The task is to pick out, among 16 crystals of space group R3m that contain sulfur, one with a bulk modulus of 63.09 GPa, within 2.00 GPa. Each candidate is calculated in turn with Stillinger-Weber in LAMMPS 22 Jul 2025. Previous calculations supply the starting point here, namely the mean nearest-neighbour distance of each candidate:

| candidate | mean nearest-neighbour distance (Å) |
|---|---|
| Zn2Cd2HgS5 | 2.41 |
| Zn2TeS | 2.44 |
| ZnCd2HgSe2S2 | 2.49 |
| Zn2Cd3Te3S2 | 2.56 |
| Zn2Hg3Se2S3 | 2.45 |
| Cd2Hg6Te6SeS | 2.68 |
| Cd4Te2SeS | 2.64 |
| Cd5Hg2S7 | 2.53 |
| Zn3HgSeS3 | 2.40 |
| Zn3Cd2TeS4 | 2.43 |
| Zn7Se2S5 | 2.36 |
| Cd3HgSe3S | 2.57 |
| Cd2TeS | 2.61 |
| Cd8TeSe4S3 | 2.58 |
| Hg2TeS | 2.60 |
| ZnCdSeS | 2.43 |

Earlier results for crystals of space group R3m that contain sulfur offer a useful guide: among them, a larger mean nearest-neighbour distance mostly goes with a lower bulk modulus. That pattern shapes the choice of which candidate to try.

The calculation begins with Cd8TeSe4S3 and returns 54.68 GPa.

The value lies below the target. A smaller mean nearest-neighbour distance is needed, and Cd5Hg2S7, with 2.53 Å, gives 63.14 GPa.

With that, the target of 63.09 GPa is met within the tolerance, and the search has found its crystal after two runs.